Among 14 crystals of space group Fd-3m, one with a formation energy of -0.765 eV/atom ± 0.100 eV/atom is to be found. LDA calculations in VASP are made for one candidate at a time.

Already available for all candidates is the mean atomic mass, as listed below.

```
candidate  mean atomic mass (u)
GeO2                       34.9
GeSnTe2                   111.6
FeNiS2                     44.7
NaLi3S2                    18.0
SnS2                       60.9
PdPt                      150.8
SnO2                       50.2
NaSbP2                     51.7
RbSbP2                     67.3
TaNbC2                     74.5
MgNiS2                     36.8
SiO2                       20.0
CoRh                       80.9
RbW2O6                     61.0
```

The candidates were chosen with the help of a trend seen in earlier results for crystals of space group Fd-3m: where the mean atomic mass is higher, the formation energy is mostly higher as well.

For NaSbP2, the first candidate, a formation energy of 0.961 eV/atom is calculated. The value lies above the target, and a candidate with a lower mean atomic mass is taken: NaLi3S2 (18.0 u), which gives -1.270 eV/atom. Fitting a straight line to the last two results gives a mean atomic mass of about 25.6 u. So SiO2 is next, at 20.0 u. Its result is -3.125 eV/atom. The rule of thumb is not followed by SiO2, whose result lies further from the target. Other factors than the mean atomic mass must play a part, and the search is continued. Since the value is too low, a higher mean atomic mass is looked for. FeNiS2 (44.7 u) is chosen and gives -0.330 eV/atom. Following a straight line through the last two results, a mean atomic mass of about 40.9 u should fit. MgNiS2, with 36.8 u, is the nearest remaining and gives -0.828 eV/atom. This crystal is therefore the one that was sought, and the search ends after five runs.